We calculate the minimum direct gap of 11 crystals of three elements one by one with PBEsol+D3(BJ) in VASP 6.6.1 until one reaches 3.9 eV within 0.1 eV. A relaxation with r2SCAN provides the crystal structures for these calculations.

The following table gives the known mean atomic mass for each candidate.

| candidate | structure | mean atomic mass (u) |
|---|---|---|
| MgZn4O5 | C2/m | 37 |
| AgAuF4 | I4/mcm | 63 |
| BeSnAs2 | I-42d | 69 |
| SrCa2As2 | P-3m1 | 64 |
| SrIn2Se4 | Cccm | 90 |
| In5AsP4 | Imm2 | 77 |
| MgZnO2 | Pmmn | 30 |
| La2SO2 | P-3m1 | 68 |
| GaCuTe2 | I-42d | 97 |
| SrAl2Se4 | Cccm | 65 |
| Al3InO6 | R-3 | 29 |

The choice follows a trend from earlier results for crystals of three elements: where the mean atomic mass is higher, the minimum direct gap is mostly smaller.

1. We start with SrAl2Se4, which gives 3.0 eV.
2. The result is too low, so we move to a crystal with a lower mean atomic mass: MgZn4O5, with 37 u. It gives 1.7 eV.
3. This time the rule of thumb fails: MgZn4O5 moves the result away from the target. We keep in mind that mean atomic mass is not all that counts and go on. We are below the target and move to a lower mean atomic mass: Al3InO6, at 29 u, yields 3.9 eV.

This crystal is the one the search looks for, so it ends here.